The share of Pt replaced by Co at which the density of states near the Fermi level of FeNiPt2 (Pmm2) reaches 0.950 states/eV per atom, within 0.004 states/eV per atom, is sought by calculations with PBEsol in VASP 6.6.1. Only the settings 0, 25, 50, 75 and 100 % are available for runs.

The initial calculation is performed at 50 % and yields 0.961 states/eV per atom.

This is too high, and one run does not show which way to go, so a second run is made at 0 %. It gives 0.908 states/eV per atom.

The target is enclosed by the runs at 0 % and 50 %, so 25 % is calculated next and gives 0.950 states/eV per atom.

This is within the tolerance, and the search ends after three runs.